**Electron affinity of MgBr2 (CdI2 type) as a function of number of layers**

Which number of layers gives MgBr2 (CdI2 type) an electron affinity of 2.246 eV, within 0.010 eV? Runs with HSE06@PBE in GPAW 26.7.0 settle it. Structures had been relaxed with PBE+D3(BJ) before these calculations. The search is limited to 1, 2, 3 and 4 layers, as runs at other settings are not possible.

The first run, at 3 layers, gives 2.314 eV. The value is above the target. With one run the direction is unknown, so a second run follows at 1 layer. It gives 2.095 eV. The target lies between the results at 1 layer and 3 layers. The next run, at 2 layers between them, gives 2.251 eV. This meets the target of 2.246 eV within the tolerance, and the search ends after three runs.